### Which of the crystals of space group Pmm2 that contain nitrogen reaches a target formation energy

The aim is to find, among 11 crystals of space group Pmm2 that contain nitrogen, a crystal with a formation energy of -1.13 eV/atom within 0.05 eV/atom. Candidates are calculated one after another with PBEsol in CP2K. For each candidate, the volume per atom is already available from earlier calculations.

```
candidate   volume per atom (Å³)
TaVN2                      9.555
AlGa3Sb2N2                18.904
TaWCN                     10.497
ScAlN2                     9.902
ScInN2                    12.029
AlGaInN3                  12.473
TaMoCN                    10.514
ZrHfMo2N4                 10.725
AlIn3Sb2N2                22.444
CrMoN2                     9.004
Sc3AlIn2N6                11.369
```

Earlier results for crystals of space group Pmm2 that contain nitrogen show that those with a larger volume per atom mostly have a higher formation energy. This guides the choice of candidates. For ScInN2, the first candidate, the calculated formation energy is -0.96 eV/atom. Too high. A smaller volume per atom should help, so ZrHfMo2N4 (10.725 Å³) comes next and yields -1.26 eV/atom. A linear estimate from the last two results places the target near a volume per atom of 11.290 Å³. The closest remaining candidate is Sc3AlIn2N6 (11.369 Å³), which yields -1.16 eV/atom. With this result, the search has found its crystal after three runs.